**Targeting a given mean nearest-neighbour distance within crystals that contain arsenic**

Which of 12 crystals that contain arsenic has a mean nearest-neighbour distance of 2.610 Å within 0.050 Å? To answer this, the mean nearest-neighbour distance was calculated candidate by candidate using PBE+D3(BJ) in the unnamed code. The mean atomic mass of each candidate, known beforehand, is listed below.

| candidate | structure | mean atomic mass (u) |
|---|---|---|
| Al4B4AsP3N4 | P-6m2 | 23.44 |
| BiAsTe2 | P3m1 | 134.78 |
| As4Se2S2Br3Cl | Pm | 66.41 |
| Hg3AsSe3SI | P6_3mc | 119.17 |
| Cd2AsCl | P3m1 | 83.80 |
| AlB5As6 | P-6m2 | 44.21 |
| BiAsTe2S | R3m | 114.23 |
| BiAsSe2 | P3m1 | 110.46 |
| BiAsS2 | P3m1 | 87.01 |
| AsPO4 | Pnma | 28.32 |
| GaB3AsN3 | Pmm2 | 27.39 |
| Sb4As4Te6Se5S | P-1 | 98.96 |

Within crystals that contain arsenic, earlier results link a higher mean atomic mass to a larger mean nearest-neighbour distance in most cases. The candidates were chosen on this basis.

The first candidate is BiAsTe2S, with a mean nearest-neighbour distance of 2.884 Å. The value lies above the target. BiAsS2, whose mean atomic mass is lower at 87.01 u, was calculated next and gives 2.673 Å. Connecting the last two results by a straight line gives a mean atomic mass of about 78.88 u for the target. The next candidate, Cd2AsCl (83.80 u), gives 2.620 Å. This crystal is the one sought, and the search ends after three runs.